The aim is to find the biaxial strain in the (001) plane at which CoPdSi4 (P4/mmm) has a density of 5.473 g/cm³, to within 0.004 g/cm³. Calculations were performed with PET-OMAD-S using UPET. Results exist for the settings 0, +0.75, +1.5 and +2.25 % only. Intermediate settings were not computed.

A first calculation at 0 % gives 5.503 g/cm³. As stretching a crystal usually lowers its density, and the value obtained so far was too high, the search continued with +0.75 %. The result was 5.475 g/cm³. As the result falls within the tolerance, the search is complete.